Calculations with PET-MAD-S 1.6 in UPET are used to determine the biaxial strain in the (001) plane at which the minimum optical phonon frequency of VC (rock salt) equals 480 cm⁻¹, within 3 cm⁻¹. The settings at which a calculation may be performed are restricted to -1.6, -0.8, +0.8 and +1.6 %.

A starting value of 517 cm⁻¹ is obtained at -1.6 %. The value from the first run, made at a limiting setting, is too high. The search is thus confined to one side, and -0.8 % is tried next, giving 516 cm⁻¹.

A further step in the same direction is needed. At +0.8 %, the calculation gives 481 cm⁻¹. This is within the tolerance, and the search is ended.